The aim is to find the share of Ge replaced by Si at which the mean nearest-neighbour distance of Ge2Pb (P-6m2) reaches 2.54 Å, to within 0.01 Å. This is determined from calculations with PBE in GPAW. Calculations are available only at 0, 12.5, 62.5, 75 and 100 %.

Starting at 100 %, the result is 2.48 Å. With the first result too low at an end of the range, only one side of the settings was left to try. Setting 75 % came next and yielded 2.52 Å. The last two runs, joined by a straight line, reach the target at approximately 62 %. The next run is therefore at 62.5 %, which gives 2.54 Å. This lies within the tolerance, so the search ends here.